Calculations with PBEsol in VASP are used to find at which biaxial strain in the (001) plane the volume per atom of Si4GeSnO12 (C2) comes to 13.40 Å³, within 0.03 Å³. Runs are possible only at -2.4, -1.6, -0.8 and 0 %.

First run: -2.4 %, giving 13.06 Å³.
The last result is too low, and stretching a crystal usually gives it more volume. The next setting is -1.6 %. It yields 13.23 Å³.
A linear estimate from the last two runs puts the target near -0.80 %. We run at -0.8 %, the closest setting, and get 13.41 Å³.
The result meets the target of 13.40 Å³ within the tolerance. The search ends after three runs.